Our goal was a band gap of 0.360 eV, within 0.007 eV, for YScAlN3 (Imm2). The question was which biaxial strain in the (010) plane gave this, and we found out by calculation with WC in FLEUR MaX-R8.1. As a first step, done beforehand, the crystal structures had been relaxed with PBEsol. We restricted ourselves to -3, -2, -1 and 0 %, because no calculations could be carried out at any other setting.

At -1 %, the first calculation gave 0.489 eV. We were above the target and did not yet know the direction, so we tested -3 %. The result was 0.360 eV. That result fell within the tolerance of the target, and we ended the search after two runs.